## Finding a target effective hole mass among crystals that contain germanium

To find which of 15 crystals that contain germanium reaches an effective hole mass of 1.1 mₑ within 0.1 mₑ, the effective hole mass is calculated for one candidate after another with GLLB-SC in GPAW 26.7.0. Before these calculations, all structures were relaxed with r2SCAN+rVV10.

The band gap of each candidate is known from previous calculations:

| candidate | structure | band gap (eV) |
|---|---|---|
| Ge2TeSe | Pmc2_1 | 1.1 |
| Ge4Te3S | Pm | 0.3 |
| ScGe2BiTe5 | P3m1 | 1.1 |
| ScGe2SbTe5 | P3m1 | 0.8 |
| GeBiSbTe4 | C2/m | 0.8 |
| Ge4Se3S | Pm | 1.6 |
| Ge2Sn2Te3Se | Pm | 0.7 |
| ScGeBi3Se7 | P3m1 | 1.3 |
| Ge4Te3Se | Pmc2_1 | 0.8 |
| ScGeBi3Te7 | P3m1 | 1.4 |
| Ge2TeSe | P2_1/m | 1.0 |
| ScGe2SbSe5 | P3m1 | 1.1 |
| ScGe2SbS5 | P3m1 | 1.3 |
| Ge3SnTeSe3 | Pm | 1.0 |
| Ge2SeS | P2_1/c | 1.7 |

The choice follows a trend seen in earlier results for crystals that contain germanium: where the band gap is larger, the effective hole mass is mostly larger.

The first candidate is ScGe2BiTe5, with a calculated effective hole mass of 0.3 mₑ. Too low. The next choice is Ge2SeS, whose band gap is larger at 1.7 eV. It yields 1.1 mₑ. This is the crystal that was looked for, after two runs.